Target: a bulk modulus of 14.3 GPa ± 1.0 GPa for Na (bcc). Setting varied: pressure. Method: PBEsol in Quantum ESPRESSO. Runs are available only at 0, 2, 4, 6 and 8 GPa.

The first run, at 0 GPa, gives 7.8 GPa.

A run at one limit of the range gave a value that is too low. The search can only move inward from there. Next comes 2 GPa, with a result of 14.6 GPa.

The search is complete after two runs, since this value is within the tolerance.